The question is which of 12 crystals of four elements has a formation energy of -2.5012 eV/atom, to within 0.1000 eV/atom. We answer it with rSCAN calculations in VASP 6.6.1, one candidate at a time.

We collect the mean nearest-neighbour distance of the candidates, taken from earlier calculations, in the following table.

```
candidate    structure  mean nearest-neighbour distance (Å)
Rb2NbVO6         Fm-3m                               2.1081
TaPb2BiO6         Amm2                               2.0699
Li2AlFeO4       Pmn2_1                               1.8278
LiRePb2O6        Fm-3m                               2.0871
BaZrFe2O6       P4/mmm                               2.0469
AlBSbAs           P3m1                               2.3317
Ca2ScNbO6         Pmm2                               2.0154
KAlGeO4           P31c                               1.9144
NbCrCN            P3m1                               2.1032
Ba2TiSnO6         P4mm                               2.1393
Ag3Ir3W4Mo2         Pm                               2.7122
NbSnPb2O6         P4mm                               2.0982
```

For crystals of four elements, earlier results link a larger mean nearest-neighbour distance to a higher formation energy in most cases, which directs the search. Starting with AlBSbAs, we find a formation energy of 0.2910 eV/atom. To bring the value down, we select KAlGeO4, whose mean nearest-neighbour distance of 1.9144 Å is smaller, and obtain -2.4942 eV/atom. This crystal is the one sought, and the search ends.